The biaxial strain in the (001) plane at which the density of Zn10TeSe8S (Cm) attains 5.409 g/cm³, to within 0.010 g/cm³, is to be determined. For this purpose, calculations are carried out with PET-MAD-S 1.6 using UPET. The settings open to calculation are restricted to -3, -2, -1 and 0 %.

A first calculation is made at 0 %, giving 5.232 g/cm³. The value obtained so far is too low. Since stretching a crystal usually lowers its density, the next run is made at -1 %, which gives 5.302 g/cm³. A further step in the same direction is needed, and the run at -2 % gives 5.371 g/cm³. If the last two runs are joined by a straight line, the target is reached at about -2.6 %. The nearest setting that can be used is -3 %, where the value is 5.441 g/cm³. The search ends without a setting that satisfies the tolerance. The target of 5.409 g/cm³ is enclosed by the results for -3 % and -2 %, two neighbouring settings, and the smaller deviation is found at -3 %, where the value is 5.441 g/cm³. Linear interpolation places the target at about -2.5 %.